Our question concerns Nb8In (I4/mmm): what thickness of a film with (100) faces brings its mean nearest-neighbour distance to 2.7353 Å, give or take 0.0050 Å? To find out, we run r2SCAN calculations in the unnamed code. Keep in mind that runs are available only at 4.9, 9.8, 14.7 and 19.7 Å, so the answer has to be one of these values.

Our first run is at 4.9 Å, and it comes out at 2.6944 Å.

Run one took an extreme setting and fell short. Settings on one side are all that is left. Trying 9.8 Å gives 2.7376 Å.

That meets the target of 2.7353 Å: at 9.8 Å the value is 2.7376 Å, and the search ends after two runs.